**The pressure at which CdF2 (fluorite) reaches a target transverse speed of sound**

The question here is which pressure sets the transverse speed of sound of CdF2 (fluorite) to 2.211 km/s, within 0.009 km/s, and we answer it with PET-OMAD-S calculations in UPET. Calculations are possible at 0, 2.5, 5 and 10 GPa and at no intermediate or further settings.

The first run, at 0 GPa, gives 2.111 km/s. A first result below the target at the outermost setting leaves only one direction open. The search therefore turns to 5 GPa and finds 2.209 km/s. The result meets the target within the tolerance, and the search stops after two runs.